Finding the biaxial strain in the (001) plane that gives CoNi3Si8 (Pmmm) a chosen minimum optical phonon frequency

For CoNi3Si8 (Pmmm), a minimum optical phonon frequency of 125.99 cm⁻¹ is targeted, with a tolerance of 0.90 cm⁻¹. The biaxial strain in the (001) plane is varied, and each setting is calculated with PBE in the unnamed code. The calculations are available only at the following settings: -2, -1, 0, +1 and +2 %.

At 0 %, the result is 116.41 cm⁻¹. The first value falls below the target. A second run at +2 % is needed to find the direction, and it gives 107.57 cm⁻¹. Drawing a straight line through the last two points places the target near -2.2 %. At -2 %, the nearest setting, the result is 125.81 cm⁻¹. The result meets the target of 125.99 cm⁻¹ within the tolerance. No further run is needed, and the search ends after three runs.

All runs are collected in the following table. They appear in the order in which they were carried out.

| strain (%) | min. optical phonon at Γ (cm⁻¹) |
|---|---|
| 0 | 116.41 |
| 2 | 107.57 |
| -2 | 125.81 |